Among 11 point defects in crystals that contain tungsten, the aim is one with a change in volume per atom of 3.63 %, within 0.20 %. Candidates are calculated one after another with rVV10 in the unnamed code. Earlier calculations already give the distance to the site's neighbours of every candidate. They are listed below.

| candidate | crystal structure | defect | mean distance to neighbours (Å) |
|---|---|---|---|
| WSe2 | P6_3/mmc | 12.5% Rh | 2.609 |
| HfWTe2S2 | P3m1 | Sb-doped, cell of 24 atoms | 2.836 |
| WMoTe2S2 | P3m1 | 12.5% As | 2.569 |
| TiWMo2Te8 | Imm2 | Bi-doped, cell of 24 atoms | 3.014 |
| NbWSeS3 | Cm | Te-doped, cell of 24 atoms | 2.794 |
| W4Te3Se5 | Cm | V-doped, cell of 24 atoms | 2.547 |
| Ta2W2TeS7 | P3m1 | Nb-doped, cell of 48 atoms | 2.629 |
| ZrWTe2S2 | P-6m2 | Se-doped, cell of 24 atoms | 2.586 |
| Ti3WTe8 | P-6m2 | As-doped, cell of 48 atoms | 2.585 |
| WMoTe4 | C2/m | Sb-doped, cell of 24 atoms | 3.018 |
| WMo3Te7Se | P3m1 | 16.7% Bi | 3.166 |

Among point defects in crystals that contain tungsten, a larger distance to the site's neighbours has mostly gone with a larger change in volume per atom in earlier results. That guided the choice here.

I started with As-doped Ti3WTe8. Its change in volume per atom comes out as 1.02 %. The value is too low, so a larger distance to the site's neighbours is needed. Sb-doped HfWTe2S2, at 2.836 Å, gives 0.25 %. Contrary to expectation from distance to the site's neighbours, the result for Sb-doped HfWTe2S2 lies further from the target. The search continues with another candidate. Since the value is too low, the next choice is WMo3Te7Se with 16.7% Bi, whose distance to the site's neighbours is larger at 3.166 Å. The result is 3.68 %. This crystal is the one being sought, so the search ends after three runs.